### Screening crystals with the zinc-blende structure for a target effective electron mass

From a set of 10 crystals with the zinc-blende structure, a crystal with an effective electron mass of 0.364 mₑ is sought, with a tolerance of 0.010 mₑ. The effective electron mass is computed for one candidate at a time using TPSS in VASP 6.6.1. The following table gives the band gap of each candidate, taken from previous calculations.

| candidate | band gap (eV) |
|---|---|
| CdSe | 0.71 |
| CdS | 1.24 |
| AlN | 3.29 |
| AlP | 1.68 |
| InP | 0.59 |
| ZnSe | 1.46 |
| GaN | 1.55 |
| BN | 4.45 |
| BAs | 1.19 |
| AlAs | 1.54 |

Earlier results for crystals with the zinc-blende structure show that those with a larger band gap mostly have a larger effective electron mass. This relation is used to guide the choice of candidates.

1. CdS is taken as the first candidate. The calculated effective electron mass is 0.133 mₑ.
2. The value lies below the target. The search therefore moves to AlN, whose band gap of 3.29 eV is larger, and obtains 0.365 mₑ.

With this result the search is complete after two runs. The crystal matches 0.364 mₑ within the tolerance.